Using PBE calculations in GPAW, one crystal at a time, we look among 13 crystals of three elements for a formation energy of −1.3239 eV/atom, within 0.1000 eV/atom. The table below gives the mean atomic mass of each candidate, which is known in advance.

| candidate | structure | mean atomic mass (u) |
|---|---|---|
| SnPb3C2 | C222_1 | 127 |
| CrFeO3 | R3c | 31 |
| Sc2Si2O7 | C2/m | 23 |
| TiNiGe | half-Heusler | 60 |
| AgAuHg2 | Heusler | 177 |
| TiBi2S6 | Fdd2 | 73 |
| Co2AgSn | Heusler | 86 |
| In2SN | R-3m | 69 |
| TiNbO4 | P-42_1m | 34 |
| Ga4BiAs3 | Pmm2 | 89 |
| ScZrPt4 | F-43m | 153 |
| ZrMoTe8 | P422 | 121 |
| Si3SnO8 | C2 | 28 |

Earlier results for crystals of three elements show that those with a higher mean atomic mass mostly have a higher formation energy, and we use this to guide the choice among the candidates.

Beginning with In2SN, we find 0.0571 eV/atom. This is too high, so we turn to a crystal with a lower mean atomic mass: Sc2Si2O7, whose mean atomic mass is 23 u. It gives −3.1120 eV/atom. A linear estimate from the last two points places the target at a mean atomic mass of roughly 49 u. We therefore take TiNiGe (60 u), the nearest of those left, and obtain −0.6917 eV/atom. A straight line through the last two results puts the target at a mean atomic mass of about 50 u. Of the candidates left, TiNbO4 comes nearest with 34 u, and it gives −2.7823 eV/atom. Having completed four runs, we can state the outcome of the exercise. The rule of the search, read against the results obtained, requires a mean atomic mass between 34 u and 60 u if the crystal is to reach −1.3239 eV/atom. Since none of the remaining candidates has a mean atomic mass in that range, the search stops here without a match, the nearest result being −0.6917 eV/atom for TiNiGe.